### Search over strain along [001] under uniaxial stress for a target volume per atom in SrCuO2 (Cmcm)

The question here is at which strain along [001] under uniaxial stress the volume per atom of SrCuO2 (Cmcm) reaches 14.159 Å³, within 0.010 Å³. We answer it with calculations using r2SCAN in VASP 6.6.1. Results can be looked up for the settings -3.6, -2.4, -1.2 and 0 %, but not for any intermediate setting.

The search begins with a run at 0 %. The result is 14.322 Å³. We know that stretching a crystal usually gives it more volume. With the value too high, the next run uses -2.4 % and gives 14.155 Å³. The result lies within the tolerance, and no further runs are needed.